**Finding a target effective electron mass among crystals that contain hafnium**

We search among 11 crystals that contain hafnium for one with an effective electron mass of 0.417 mₑ within 0.020 mₑ, computing one candidate after the other with LAK in VASP. We take the crystal structures from an earlier relaxation with PBE. Earlier calculations give the band gap of each candidate, as the following table lists.

| candidate | structure | band gap (eV) |
|---|---|---|
| Sr2HfPbO6 | P4/m | 1.735 |
| Sr4ZrHfTi2O12 | I4/mmm | 2.938 |
| HfGeSn2N4 | Cm | 1.663 |
| Sr2ZrHfO6 | I4/m | 4.520 |
| HfTi3S8 | P-4m2 | 0.577 |
| HfSiC2 | P6_3mc | 1.578 |
| Ba2CaHf3O9 | Amm2 | 4.387 |
| Ba2Hf2H3N3 | P-4m2 | 1.897 |
| HfTiPb2O6 | R3m | 3.182 |
| Sr2HfPbO6 | P4/mmm | 1.120 |
| HfIn2SiO7 | Cm | 3.302 |

Earlier results on crystals that contain hafnium guide the search. In that group, crystals whose band gap is larger mostly have a larger effective electron mass.

We start with Sr2HfPbO6 (P4/m), which gives 0.349 mₑ. Too low, so we turn to a larger band gap and pick Ba2Hf2H3N3 (1.897 eV). The result is 0.423 mₑ. The result satisfies the target 0.417 mₑ, so the search ends here. It takes two runs.